Search over thickness of a film with (110) faces for BeS (zinc blende): the mean nearest-neighbour distance should come to 2.061 Å within 0.002 Å. Calculations: PET-OMat-S, UPET 0.3.1. Only the settings 5.2, 8.6, 12.1 and 15.5 Å are open for runs.

The first run, at 12.1 Å, gives 2.073 Å. Too high. One run does not show which way to go, so a second run is made at 8.6 Å: 2.061 Å. This meets the target within the tolerance, and no further runs are needed.